# Which of the crystals that contain lanthanum has the wanted elastic constant C11

There are 13 crystals that contain lanthanum to choose from. The aim is an elastic constant C11 of 76.80 GPa, within 9.00 GPa. Candidates are calculated one after the other with SevenNet-l3i5 in SevenNet.

For each candidate, earlier calculations provide the formation energy. The table collects these values.

\begin{tabular}{lrr}
\hline
candidate & structure & formation energy (eV/atom) \\
\hline
LaScIn6 & P4/mmm & -0.419 \\
La5YO9 & P3m1 & -3.433 \\
CsLaSb2O7 & P4/mmm & -1.935 \\
LaTaSiGeO8 & I-4m2 & -2.550 \\
LaTe & rock salt & -1.596 \\
LaAl2BiO6 & Fm-3m & -2.661 \\
LiLaTa2O6 & P4/mmm & -2.711 \\
La3YO & Pm-3m & -1.107 \\
La2LuScO6 & P-6m2 & -3.514 \\
La3TiO6 & P-62m & -3.214 \\
Sr2LaTaO6 & R-3 & -3.097 \\
LaTaS2O2 & R-3m & -1.857 \\
LaS & rock salt & -2.175 \\
\hline
\end{tabular}

Among crystals that contain lanthanum, a higher formation energy mostly goes with a lower elastic constant C11. Earlier results show this. We use it to choose the next candidate. The search begins with LaTaS2O2, which gives 160.98 GPa. This result is too high. A crystal with a higher formation energy is tried next. That is La3YO, with a formation energy of −1.107 eV/atom. It gives 80.28 GPa. The result lies within the tolerance. So this is the crystal sought.